Target transverse strain for Mn2SeS (P-6m2), varying the strain along [1-100] under uniaxial stress

The question is at which strain along [1-100] under uniaxial stress the transverse strain of Mn2SeS (P-6m2) comes to 0.05 %, within 0.01 %. It is settled by PBEsol calculations run in VASP 6.6.1. The settings open to us are limited to -2, -1, +1 and +2 %.

First run at +1 % gives -0.07 %.

Current result too low, and a crystal that is stretched in one direction usually shrinks across it, so the search moves to -1 %. Result: 0.05 %. The search ends with this run, as the result lies within the tolerance.